**Locating the biaxial strain in the (0001) plane that yields a desired Fermi velocity for HfTiSiC (R3m)**

Using GPAW with r2SCAN, we search for the biaxial strain in the (0001) plane that brings the Fermi velocity of HfTiSiC (R3m) to 4.56 ×10⁵ m/s within 0.03 ×10⁵ m/s. The accessible settings are restricted to 0, +1.5, +3 and +4.5 %.

A first calculation at 0 % returns 5.06 ×10⁵ m/s.

The opening run at the edge of the range produced a value that is too high. With one side excluded, the search continues at +3 %, which yields 4.76 ×10⁵ m/s.

A linear estimate from the last two points places the target near +5.0 %. We run the closest setting, +4.5 %, and obtain 4.55 ×10⁵ m/s.

The search is complete after three runs, since this value matches the target within the tolerance.